The question addressed here is which pressure yields a volume per atom of 11.644 Å³ for Ti8C5 (R-3m), within 0.050 Å³. It is answered by PET-OMat-S calculations in UPET. The settings accessible to the calculations are restricted to 0, 4, 8, 12 and 16 GPa.

A first run at 0 GPa gives 12.442 Å³. The last value was found to be too high. This points to the side of 8 GPa, because pressure lowers the volume per atom, and a value of 11.915 Å³ was obtained with that setting. The last two runs define a straight line that meets the target near 12.1 GPa. The closest setting that can be used is 12 GPa, which gives 11.677 Å³. This is within the tolerance of the target, 11.644 Å³, and the search was ended after three runs.